Band gap of films that contain gallium and selection of a candidate

This search concerns 12 films that contain gallium, of which one with a band gap within 0.100 eV of 1.280 eV is to be found. Each candidate is evaluated separately in the unnamed plane-wave code with r2SCAN.

Values of mean nearest-neighbour distance from earlier calculations are given for all candidates in the following table.

| candidate | crystal structure | film | mean nearest-neighbour distance (Å) |
|---|---|---|---|
| Ga3As2P(100) | Imm2 | 5.9 Å | 2.378 |
| GaInAsN(11-20) | R3m | 5.7 Å | 2.074 |
| Al4GaP5(100) | Imm2 | 3.9 Å | 2.280 |
| AlGaIn2Sb4(010) | Cm | 9.1 Å | 2.700 |
| ZnGaCuIr(100) | – | 10 Å, Cu at the surface | 2.539 |
| AlGa2As3(100) | Imm2 | 4.0 Å | 2.385 |
| ZnGaAu(10-10) | P-62m | 12.5 Å | 2.639 |
| AlGa3InP5(11-20) | R3m | 3.9 Å | 2.306 |
| GaInAg2Se4(100) | I-4 | 15.0 Å | 2.468 |
| Ga2In2AsPN2(11-20) | – | 7 Å, P at the surface | 2.153 |
| CaGaPt(010) | Pnma | 4.4 Å | 2.572 |
| Li3Al2GaO6(010) | C2/m | 12.8 Å | 1.908 |

The choice of candidates is guided by earlier results for films that contain gallium, in which a larger mean nearest-neighbour distance mostly goes with a smaller band gap.

Starting with AlGa3InP5(11-20), a value of 2.277 eV was obtained. Since the value was above the target, GaInAg2Se4(100) was tried next, with a larger mean nearest-neighbour distance of 2.468 Å. The result was 0.670 eV. A linear estimate from the last two points places the target near a mean nearest-neighbour distance of 2.407 Å. The closest remaining candidate is AlGa2As3(100), at 2.385 Å, which yielded 2.037 eV. The range from 2.385 Å to 2.468 Å is indicated for the mean nearest-neighbour distance of the wanted crystal by the results so far and by the rule used to guide the search. No untried candidate is found in that range, so the search is closed without a result. The closest value obtained was that of GaInAg2Se4(100), 0.670 eV.